# Which strain along [110] under uniaxial stress yields the wanted minimum optical phonon frequency in PbTiO3 (P4mm)

The goal is the strain along [110] under uniaxial stress at which PbTiO3 (P4mm) has a minimum optical phonon frequency of 98.08 cm⁻¹, to within 0.10 cm⁻¹. Each run uses r2SCAN in VASP 6.6.1. Only -1.6, -0.8, 0, +0.8 and +1.6 % are open to calculation.

Start at +1.6 %. This gives 86.07 cm⁻¹. The result is too low, and the first run sat at the edge of the range. So only one direction is left. Running 0 % gives 96.58 cm⁻¹.

The last step went the right way, but not far enough. We go further, to -0.8 %, and get 97.82 cm⁻¹. The value is still short of the target, though moving the right way. The next run, at -1.6 %, gives 98.07 cm⁻¹. That is within the tolerance, so no further run is needed. Total: four runs.